A target maximum zone-centre phonon frequency without LO shift among crystals that contain copper

Target: a maximum zone-centre phonon frequency without LO shift of 430.05 cm⁻¹, give or take 10.00 cm⁻¹. Candidates: 13 crystals that contain copper. Method: MACE-MPA-0 in MACE, one crystal per run.

The mean atomic mass of every candidate is already known:

| candidate | mean atomic mass (u) |
|---|---|
| Co2Cu3 (R-3m) | 61.70 |
| In2CuSn3 (P6_3/mmc) | 108.22 |
| Cu3SeO2 (P-6m2) | 50.27 |
| Al3Cu2Ru (Fmm2) | 51.52 |
| CoCu2 (I4/mmm) | 62.01 |
| Al2Cu3Rh3 (R-3m) | 69.17 |
| Cu3AgAu2Sn2 (Amm2) | 116.23 |
| Cu2Si (P-62m) | 51.73 |
| Li4In2CoCu (R3m) | 47.48 |
| Ca2CuOsO6 (Fm-3m) | 42.99 |
| MnCd2Cu (P4/mmm) | 85.83 |
| NiCuRu2 (P3m1) | 81.09 |
| CuAuSn2 (Imm2) | 124.48 |

For crystals that contain copper, earlier results point one way: a higher mean atomic mass mostly comes with a lower maximum zone-centre phonon frequency without LO shift. The choice of candidate follows this.

Starting with Cu2Si, we get a maximum zone-centre phonon frequency without LO shift of 321.76 cm⁻¹. Too low, so we go to a lower mean atomic mass: Ca2CuOsO6 (42.99 u), which gives 719.77 cm⁻¹. Join the last two results with a straight line and the target falls at a mean atomic mass near 49.35 u. We take Cu3SeO2, with 50.27 u, and get 428.64 cm⁻¹. This crystal meets the condition, and the search ends here.